Matching a wanted net spin moment per atom in CrSn2 (P6_422) by changing the thickness of a film with (0001) faces

At what thickness of a film with (0001) faces does CrSn2 (P6_422) reach a net spin moment per atom of 1.246 μB, to within 0.020 μB? I run LDA calculations in VASP to answer that. These values use structures that I first relax with PBEsol. I can run the calculations at 5, 7.4, 9.9 and 12.4 Å and at no other settings.

My first run is at 12.4 Å. It gives 0.823 μB. A value below the target came from the very first run, which used an extreme setting. Only the settings on the opposite side are left, and 7.4 Å is tried next, giving 0.982 μB. The step helps but falls short, so 5 Å is next. It gives 1.238 μB. This meets the target 1.246 μB within the tolerance, so no further runs are needed.